# Tuning the minimum direct gap of AgCNO (P2_1/m) through the pressure

To see where the minimum direct gap of AgCNO (P2_1/m) comes to 5.03 eV within 0.01 eV, I varied the pressure and calculated each case with G0W0@PBE in VASP 6.6.1. The crystal structures I started from were relaxed with r2SCAN+D3(BJ). Any run I do has to be at one of 0, 1.5, 3 and 4.5 GPa, as no other settings are possible.

The first calculation was at 3 GPa. It came out at 4.87 eV. This was too low. To see which way the value moves, I ran 4.5 GPa as well and got 4.82 eV. The last step went the wrong way, so I tried 1.5 GPa on the other side. It gave 4.96 eV. A linear estimate from the two latest runs gives about 0.0 GPa. The nearest available setting is 0 GPa, and there the result was 5.03 eV. That falls within the tolerance, so I did not need further runs. It took four runs in all.